Goal: find which of 9 crystals of space group P4mm has an elastic constant C44 of 23.10 GPa, within 1.00 GPa. We calculate the elastic constant C44 one candidate at a time with rev-vdW-DF2 in VASP.

Below, the table gives each candidate with its formation energy from earlier calculations.

| candidate | formation energy (eV/atom) |
|---|---|
| ZnPbO2 | -1.1791 |
| SnPbO2 | -1.3625 |
| Cu2SeS | -0.1160 |
| Fe2SeS | -0.4566 |
| PbTiO3 | -2.5494 |
| Ni2SeS | -0.3012 |
| GeSnO2 | -1.3268 |
| GePbO2 | -1.2265 |
| BaSnO2 | -2.0783 |

Within crystals of space group P4mm, earlier results show that a higher formation energy mostly means a lower elastic constant C44. The search relies on this rule for these crystals only. We begin the search at Cu2SeS, which yields 5.39 GPa. That is too low, so we move to a crystal with a lower formation energy: ZnPbO2, at -1.1791 eV/atom. It gives 8.53 GPa. The result lies below the target. Next is BaSnO2, whose formation energy is lower (-2.0783 eV/atom), and it yields 36.27 GPa. We fit a straight line to the last two results and find a formation energy of about -1.6514 eV/atom. Among the rest, SnPbO2 (-1.3625 eV/atom) is nearest. It gives 23.14 GPa. This crystal fits 23.10 GPa, so the search closes after four runs.